To identify the biaxial strain in the (0001) plane giving a volume per atom of 25.847 Å³ (tolerance 0.040 Å³) for LaYCl6 (P-6), we performed r2SCAN calculations in VASP at several settings. Runs are available at 0, +1, +2 and +3 % and at no other settings.

We began at 0 %, which yields 25.343 Å³. Given that stretching a crystal usually gives it more volume, and that the value found so far is too low, the search continues at +2 %. The result there is 25.860 Å³. This lies within the tolerance, and the search ends here. Interpolated between the calculated settings, the exact value 25.847 Å³ lies at approximately +1.95 %.